**Search for the strain along [010] under uniaxial stress that gives MgSiO3 (Cmcm) a target minimum direct gap**

The strain along [010] under uniaxial stress is to be found at which MgSiO3 (Cmcm) has a minimum direct gap of 6.93 eV, within 0.01 eV. Calculations are done with HSE06 in VASP 6.6.1. The geometries used here come from an earlier relaxation with r2SCAN. Only the settings -1, 0, +1 and +2 % can be used for runs.

The first run is made at 0 %. Result: 7.02 eV. This is too high. With one run, the direction is not yet known, so a second run is made at +2 %, giving 6.81 eV. A straight line through the last two runs reaches the target at about +0.9 %. The nearest available setting, +1 %, gives 6.93 eV. This is close enough to the target. The search was completed in three runs.